Goal: find the biaxial strain in the (001) plane at which the volume per atom of Cs2YAgCl6 (Fm-3m) equals 30.1 Å³ to within 0.1 Å³. Method: PBEsol calculations in VASP 6.6.1. For this question, the set of allowed settings is fixed: -2, -1, 0, +1 and +2 %.

The first run, at −2 %, gives 28.9 Å³.

The next run uses 0 % and gives 29.5 Å³. This choice follows from two facts: the value so far is too low, and stretching a crystal usually gives it more volume.

The linear estimate from the last two runs is about +2.0 %. At +2 %, the nearest available setting, the result is 30.1 Å³.

This lies within the tolerance around the target, and the search is complete after three runs.